The pressure at which GePb3C2 (Cmc2_1) has a volume per atom of 20.77 Å³ (tolerance 0.10 Å³) is determined from a series of PBEsol calculations with CP2K 2026.2. Calculations are available only at 0, 2, 4 and 8 GPa.

Starting at 0 GPa, the value obtained is 23.14 Å³. It is known that pressure lowers the volume per atom. As the value so far is too high, the search continued with 4 GPa. The result was 21.81 Å³. The straight line through the previous two results meets the target at roughly 7.1 GPa, so the next run is at 8 GPa, the closest setting available. It gives 20.81 Å³. The deviation from the target 20.77 Å³ is within the tolerance, so the search stops here.

The table below gives every run in chronological order.

| pressure (GPa) | volume per atom (Å³) |
|---|---|
| 0 | 23.14 |
| 4 | 21.81 |
| 8 | 20.81 |